# Solution: picking one of the rhenium-doped crystals with a set change in volume per atom

Using PBEsol in VASP 6.6.1, candidates among 14 rhenium-doped crystals are calculated one by one until one has a change in volume per atom within 0.200 % of −1.511 %. Known distances to the site's neighbours of the candidates, from earlier calculations, are listed below.

\begin{tabular}{lrrr}
\hline
candidate & crystal structure & defect & mean distance to neighbours (Å) \\
\hline
CrSi2 & P6\_222 & Re-doped, cell of 27 atoms & 2.5520 \\
NbSbTe4 & P2/m & Re-doped, cell of 24 atoms & 2.7059 \\
WMoSi2Ge2 & P4mm & Re-doped, cell of 24 atoms & 2.6596 \\
Cu2ZnSnS4 & I-4 & Re-doped, cell of 32 atoms & 2.2278 \\
Li2NbBiO6 & R3 & Re-doped, cell of 40 atoms & 1.9144 \\
WMo2Si6 & C222 & Re-doped, cell of 36 atoms & 2.6130 \\
MoSiGe & I4mm & Re-doped, cell of 27 atoms & 2.6551 \\
NiO & R-3m & Re-doped, cell of 28 atoms & 2.0520 \\
ZnS & P6\_3mc & Re-doped, cell of 36 atoms & 2.2905 \\
CdSe & wurtzite & Re-doped, cell of 36 atoms & 2.3943 \\
IrO2 & P4\_2/mnm & Re-doped, cell of 24 atoms & 1.9558 \\
NbSi2 & I4/mmm & Re-doped, cell of 27 atoms & 2.6500 \\
AlRu2Mo & Heusler & Re-doped, cell of 32 atoms & 2.6187 \\
InGaZnO4 & R3m & Re-doped, cell of 28 atoms & 2.0547 \\
\hline
\end{tabular}

Guide for the choice: in earlier results for rhenium-doped crystals, the change in volume per atom is mostly smaller where the distance to the site's neighbours is larger. Starting with Re-doped NiO, the result is 3.034 %. The result lies above the target, so Re-doped NbSbTe4, whose distance to the site's neighbours is larger at 2.7059 Å, is tried. It gives −1.490 %. The search therefore ends here, after two runs, with the crystal that reaches −1.511 %.